**The volume per atom of MnFe2Si (Heusler) as a function of strain along [111] under uniaxial stress**

Calculations with PBEsol, run in Quantum ESPRESSO 7.5, were set up to find the strain along [111] under uniaxial stress at which the volume per atom of MnFe2Si (Heusler) reached 10.59 Å³, give or take 0.01 Å³. Only a fixed set of settings was available for the simulations: -2.4, -1.2, 0, +1.2 and +2.4 %.

The initial run was made at 0 % and gave 10.51 Å³.

The value so far was too low. Since stretching a crystal usually gives it more volume, the next run used +1.2 %, which gave 10.59 Å³. The value was within the tolerance of the target, which ended the search after two runs.